# Controlling the volume per atom of Ti (hcp) through the strain along [0001] under uniaxial stress

To determine the strain along [0001] under uniaxial stress at which Ti (hcp) attains a volume per atom of 16.88 Å³, within 0.01 Å³, a series of PET-OMAD-S calculations was carried out in UPET 0.3.1. Calculations are available only at 0, +0.75, +1.5 and +2.25 %, so the search is confined to these settings.

Starting at +1.5 %, the calculation gives 16.83 Å³.

Because stretching a crystal usually gives it more volume, a result that is too low points to the side of the range where +2.25 % lies, and the run at that setting gave 16.87 Å³.

This is close enough to the target of 16.88 Å³, and the search ended after two runs.